A formation energy of −1.6114 eV/atom, within 0.1000 eV/atom, is the target. The 12 candidates are crystals of four elements, and each is calculated individually with r2SCAN in the unnamed plane-wave code.

The candidates are listed below together with their mean nearest-neighbour distance. Each value is taken from earlier calculations.

| candidate | structure | mean nearest-neighbour distance (Å) |
|---|---|---|
| Cd2Sn2AsP3 | Pc | 2.5234 |
| AuPd2SnSb | P3m1 | 2.7168 |
| Ta2NbVC4 | P4/mmm | 2.2035 |
| CsK3Na4Se4 | P-43m | 3.1780 |
| CsLuAg8Sb4 | C2/m | 2.8835 |
| Li4SeSO8 | P-1 | 1.6627 |
| Ti2NiRuSi2 | P2_1/m | 2.4257 |
| ZrHf3Nb4N8 | P-6m2 | 2.2227 |
| Lu2GaInO6 | P-6m2 | 2.0498 |
| Zn4SiSnO8 | F-43m | 1.8763 |
| SrCaNb2O6 | P4/mmm | 2.1738 |
| AlCuC2O6 | R-3 | 1.4447 |

The choice of candidates rests on earlier results for crystals of four elements. In these, the formation energy is mostly higher where the mean nearest-neighbour distance is larger. Beginning with Zn4SiSnO8, the calculated formation energy is −1.8640 eV/atom. A result that is too low calls for a larger mean nearest-neighbour distance. The candidate Lu2GaInO6 has 2.0498 Å. It yields −2.8760 eV/atom. The rule of thumb fails for Lu2GaInO6, whose result moved away from the target. The mean nearest-neighbour distance does not determine everything. Since the result is too low, AuPd2SnSb is chosen next for its larger mean nearest-neighbour distance of 2.7168 Å. It yields −0.2898 eV/atom. Line through the last two results: mean nearest-neighbour distance ≈ 2.3759 Å. Nearest candidate left is Ti2NiRuSi2 at 2.4257 Å. It gives −0.8518 eV/atom. A straight line through the last two points indicates a mean nearest-neighbour distance of about 2.0322 Å, and SrCaNb2O6, whose mean nearest-neighbour distance of 2.1738 Å is the nearest among the rest, returns −3.0305 eV/atom. A straight line through the last two results puts the target at a mean nearest-neighbour distance of about 2.3379 Å. Of the crystals left, ZrHf3Nb4N8 comes nearest (2.2227 Å) and gives −1.5517 eV/atom. After six runs, ZrHf3Nb4N8 is found to meet the target, with −1.5517 eV/atom.